Of 10 crystals that contain silver, I want the one whose formation energy is 0.42 eV/atom, within 0.03 eV/atom. Calculations with PBE in VASP are done for one candidate at a time. Each candidate's mean atomic mass is already available and appears in the table below.

```
candidate	mean atomic mass (u)
Al5InFeAg3 (P3m1)	63
Li2AgP (Cmcm)	38
La3AgSiS7 (P6_3)	65
LiAg2Sn (Heusler)	85
AgW2 (Fmmm)	159
Ag3Sn (Cu3Au type)	111
Ni5Ag2 (C2/m)	73
Na2InAgP2 (P-4m2)	55
Ag2HgO2 (I4/mmm)	90
La2AlAg5 (R-3m)	106
```

For crystals that contain silver, earlier results suggest that a higher mean atomic mass mostly goes with a higher formation energy, and the choice of candidates follows this.

I start with LiAg2Sn, which gives -0.23 eV/atom.

The result is below the target. I turn to a crystal with a higher mean atomic mass, Ag3Sn (111 u), which gives 0.00 eV/atom.

The last two results, on a straight line, call for a mean atomic mass near 158 u. AgW2 comes closest with 159 u and gives 0.43 eV/atom.

This is the crystal that was looked for, so the search ends here.